Target: an elastic constant C44 of 25 GPa, within 1 GPa. Candidates: 11 crystals of three elements. Each is calculated in turn with PBEsol+D3(BJ) in SIESTA. Mean nearest-neighbour distance for each candidate, from earlier calculations:

<table>
<tr><th>candidate</th><th>structure</th><th>mean nearest-neighbour distance (Å)</th></tr>
<tr><td>Ga2SeS</td><td>P-6m2</td><td>2.3968</td></tr>
<tr><td>MgCdSe2</td><td>P-4m2</td><td>2.5793</td></tr>
<tr><td>MgZnSe2</td><td>P3m1</td><td>2.4754</td></tr>
<tr><td>AlGa2As3</td><td>P3m1</td><td>2.4424</td></tr>
<tr><td>Cd2HgSe3</td><td>P3m1</td><td>2.6040</td></tr>
<tr><td>In3BP4</td><td>P-43m</td><td>2.2264</td></tr>
<tr><td>MgCdTe2</td><td>P-4m2</td><td>2.7738</td></tr>
<tr><td>Al2SeS</td><td>R3m</td><td>2.3825</td></tr>
<tr><td>MgCdS2</td><td>P-4m2</td><td>2.4585</td></tr>
<tr><td>GaInSe2</td><td>R3m</td><td>2.5560</td></tr>
<tr><td>Ga2AsP</td><td>P3m1</td><td>2.3749</td></tr>
</table>

For crystals of three elements, earlier results indicate that the elastic constant C44 is mostly lower where the mean nearest-neighbour distance is larger. The search uses this to decide which candidate to try.

The search starts with MgCdTe2. The result is 14 GPa. Too low, so the search moves to a smaller mean nearest-neighbour distance. Cd2HgSe3 has 2.6040 Å and gives 10 GPa. The rule of thumb fails for Cd2HgSe3. Its result lies further from the target. Other things than the mean nearest-neighbour distance matter too. Search continues. To raise the result, a candidate with a smaller mean nearest-neighbour distance is selected: AlGa2As3 (2.4424 Å), giving 37 GPa. A straight line through the last two results puts the target at a mean nearest-neighbour distance of about 2.5142 Å. Of the candidates left, MgZnSe2 comes nearest, with 2.4754 Å. It gives 15 GPa. A linear estimate from the last two results gives a mean nearest-neighbour distance of about 2.4604 Å. The nearest candidate left is MgCdS2 (2.4585 Å). Result: 25 GPa. That matches 25 GPa. Search done after five runs.